The task: find one of 12 crystals with the Heusler structure whose elastic constant C12 is 95.9 GPa, within 3.0 GPa. We calculate candidates one by one with PET-OMAD-S in UPET.

Earlier work gives us the mean nearest-neighbour distance for all candidates. The table collects them.

| candidate | mean nearest-neighbour distance (Å) |
|---|---|
| ScNi2Sn | 2.67 |
| LiAlAg2 | 2.70 |
| Li2AgBi | 2.86 |
| ZrNi2Sn | 2.70 |
| LiMg2Pt | 2.75 |
| LiPd2Pb | 2.77 |
| ZrZnAg2 | 2.81 |
| TiNi2Sn | 2.61 |
| HfZnCu2 | 2.64 |
| VAlFe2 | 2.44 |
| YInPd2 | 2.90 |
| LiIn2Ir | 2.79 |

Among crystals with the Heusler structure, a larger mean nearest-neighbour distance mostly goes with a lower elastic constant C12, as earlier results show. This guides our next pick.

The first candidate is VAlFe2. Its elastic constant C12 comes out as 136.9 GPa. Too high. TiNi2Sn has a larger mean nearest-neighbour distance, 2.61 Å. Its result is 149.3 GPa. The rule of thumb fails for TiNi2Sn. Its value moves the wrong way. The mean nearest-neighbour distance explains only part of the trend. The search continues. We need a lower value, so we move to a larger mean nearest-neighbour distance. ZrZnAg2 has 2.81 Å and gives 111.3 GPa. The linear estimate gives a mean nearest-neighbour distance of about 2.89 Å. Of the crystals left, YInPd2 lies nearest, at 2.90 Å. We get 96.7 GPa. So this crystal is the one we want. The search ends.